Calculations with PBEsol in VASP are used to find a biaxial strain in the (0001) plane for TiMn2 (P6_3/mmc). At that setting, the density of states near the Fermi level should equal 1.31 states/eV per atom within 0.01 states/eV per atom. Only the settings -2, -1, 0, +1 and +2 % can be computed. Values between them are not available.

The first run, at 0 %, gives 1.29 states/eV per atom.

So far the value is too low. To learn which way to go, we calculate at -1 % as well. This gives 1.26 states/eV per atom.

On a linear estimate, the target lies at about +0.7 %. The nearest setting we can use is +1 %. There the value is 1.31 states/eV per atom.

The result is close enough to 1.31 states/eV per atom. The search is complete after three runs.